Share of Cl replaced by I as a handle on the formation energy of Cs2SnPbCl6 (P4/mmm)

Here's a search for the share of Cl replaced by I at which Cs2SnPbCl6 (P4/mmm) has a formation energy of -1.5358 eV/atom (tolerance 0.0300 eV/atom). All runs are PET-OMat-S, done in UPET. For reference, the setup only allows runs at 0, 16.7, 50, 83.3 and 100 %.

At 0 %, the first calculation comes out at -1.6597 eV/atom. That first value was too low, and because it came from the setting at the edge of the range, there's just one direction left to try. 16.7 % came next and gave -1.5405 eV/atom. That's within the tolerance, so the search is done.